For WMoSeS3 (P3m1), runs with r2SCAN in GPAW 26.7.0 were used to locate the strain along [0001] under uniaxial stress that gives a band gap of 0.452 eV ± 0.010 eV. Structural relaxation was carried out separately, with PBE+D3(BJ), before the properties were computed. The search is restricted to the computed settings, namely -4.5, -3, -1.5 and 0 %.

The run at 0 %, the first of the series, gives 0.749 eV. The search began at the end of the range of settings. That result exceeded the target, which leaves settings in only one direction. Accordingly, -1.5 % followed, with a result of 0.658 eV. A linear estimate from the last two results places the target near -4.9 %. The closest setting, -4.5 %, gives 0.452 eV. As the result falls within the tolerance, the search is complete.